### Finding the biaxial strain in the (0001) plane that gives ScInN2 (P3m1) the mean nearest-neighbour distance we want

The question here is simple: which biaxial strain in the (0001) plane gives ScInN2 (P3m1) a mean nearest-neighbour distance of 2.097 Å, to within 0.001 Å? We answer it step by step with PBEsol calculations in Quantum ESPRESSO 7.5. We are limited to a fixed set of settings here, namely -3, -2, -1 and 0 %, so no other values can be chosen.

Starting at −1 %, we obtain 2.103 Å. With the value currently too high, we can use the fact that stretching a crystal usually moves its atoms apart. This points us to −2 %, which gives 2.097 Å. The result is close enough to the target value of 2.097 Å, so no further runs are needed.